The target here is a shear modulus of 116 GPa for BN (zinc blende), accepted within 5 GPa. Runs at different values of the share of B replaced by Ga are calculated with PET-OMAD-S in UPET until one meets it. The set of settings for which runs can be carried out is fixed to 0, 25, 50, 75 and 100 %.

The first run, at 25 %, gives 228 GPa. That is higher than needed. To find out which way to go, a second run is made at 75 %, with the result 126 GPa. The last step helped without going far enough, so the search goes on to 100 %. There the result is 100 GPa. No available setting meets the tolerance. The neighbouring settings 75 % and 100 % give results on either side of 116 GPa, and of the two, 75 % comes closest with 126 GPa. Interpolating linearly between them places the target near 85 %.